We search for the share of In replaced by Pb that brings the lattice parameter a of In2Ru (P4/mmm) to 4.67 Å ± 0.01 Å, using r2SCAN+SOC in the unnamed code. Runs are restricted to 0, 25, 50, 75 and 100 %, with no intermediate settings possible.

The search begins at 0 %, with a result of 4.55 Å. Since the first run, at the extreme setting, came out too low, the search can only move in one direction. 25 % comes next and gives 4.58 Å.

A straight line through the last two results puts the target near 100 %. We run the nearest available setting, 100 %, and get 4.72 Å. A straight line through the last two runs reaches the target at about 73 %. The nearest available setting is 75 %, which gives 4.67 Å. The tolerance is met, and the search concludes.

The runs, in the order in which they were made:

```
share replaced (%),a (Å)
0,4.55
25,4.58
100,4.72
75,4.67
```